Screening crystals of space group R3 for a target mean nearest-neighbour distance

The goal is a mean nearest-neighbour distance of 2.3992 Å, within 0.0400 Å, among 11 crystals of space group R3. The candidates are calculated one by one with PBE in VASP.

The mean atomic mass is already known for every candidate and is listed below.

```
candidate   mean atomic mass (u)
Zn2CdS3                    56.56
La2AlGaSe6                 84.84
Ge7Sn                      78.39
Si7C                       26.08
HfZn2GeO6                  47.79
LaYCr2O6                   42.78
Sc2AlGaSe6                 66.04
NaH6SeO6F                  14.87
MgZnSiGeO6                 28.64
FeRe3Si4                   90.85
BaScAlB2O7                 28.57
```

Since earlier results for crystals of space group R3 show that those with a higher mean atomic mass mostly have a larger mean nearest-neighbour distance, we let the mean atomic mass guide which candidate comes next.

1. Starting with NaH6SeO6F, the mean nearest-neighbour distance is 1.1916 Å.
2. Below target. The next choice is La2AlGaSe6, with a higher mean atomic mass of 84.84 u. Its result is 2.4723 Å.
3. A linear estimate based on the last two results points to a mean atomic mass of about 80.85 u. Among the candidates still open, Ge7Sn (78.39 u) is nearest, giving 2.5220 Å.
4. The result for Ge7Sn moved away from the target, against the rule of thumb, so the mean atomic mass is clearly not all that counts. The search continues. Because the result is too high, we choose Sc2AlGaSe6 next, whose mean atomic mass of 66.04 u is lower. Its value is 2.6042 Å.
5. For Sc2AlGaSe6 the result went away from the target despite its mean atomic mass, a reminder that the rule of thumb is only rough. The search continues. Because the result is too high, we choose Zn2CdS3 next, whose mean atomic mass of 56.56 u is lower. Its value is 2.3900 Å.

This crystal meets the tolerance, and the search closes after five runs.